To find the strain along a shortest lattice vector under uniaxial stress that gives WMo3S8 (single layer) a band gap of 1.46 eV within 0.02 eV, I ran PBEsol calculations in GPAW. We can only run the calculations at 0, +1.5, +3 and +4.5 %.

The first setting is 0 %. The result is 1.80 eV.

With the first run at the limit of the range giving a value that was too high, every remaining setting lies on one side of it. Next in line was +1.5 %, which gave 1.73 eV.

Since the last step helped but not enough, the next setting is +3 %, which gives 1.61 eV.

Drawing a straight line through the last two results puts the target near +4.9 %. I ran the nearest setting, +4.5 %, and got 1.47 eV.

That is close enough to 1.46 eV, so no further runs are needed.

Here are the runs, in the order in which they were made:

```
strain (%),band gap (eV)
0,1.80
1.5,1.73
3,1.61
4.5,1.47
```